One at a time, 10 sheets that contain oxygen are calculated with r2SCAN+rVV10 in VASP until one reaches an electron affinity of 4.0 eV, within 0.1 eV. Structures come from a prior relaxation with r2SCAN+D3(BJ).

The table lists the band gap for each candidate, taken from earlier calculations.

```
candidate          form  band gap (eV)
ZnCdH4O4       2 layers          2.680
ZrMo2O8        2 layers          3.638
Ge3Sb2O9       2 layers          3.891
SbPO4      single layer          4.998
SnO            4 layers          0.377
AgBiCl2O   single layer          1.349
SbAsO4         2 layers          3.925
VClO           2 layers          0.175
CdMoTeO6   single layer          3.555
LaIO           2 layers          3.834
```

For sheets that contain oxygen, earlier results show band gap and electron affinity mostly moving in opposite directions. A larger band gap therefore points to a smaller electron affinity.

For ZnCdH4O4, the first candidate, the electron affinity comes out as 1.6 eV.

Below the target. Next is VClO, whose band gap is smaller at 0.175 eV, giving 5.6 eV.

By a linear estimate from the last two results, the target lies near a band gap of 1.177 eV. The closest candidate left is AgBiCl2O (1.349 eV), which yields 3.6 eV.

Since the result lies below the target, SnO comes next, with a smaller band gap of 0.377 eV. Its value is 4.0 eV.

That matches the target of 4.0 eV, so this is the crystal sought. The search ends after four runs.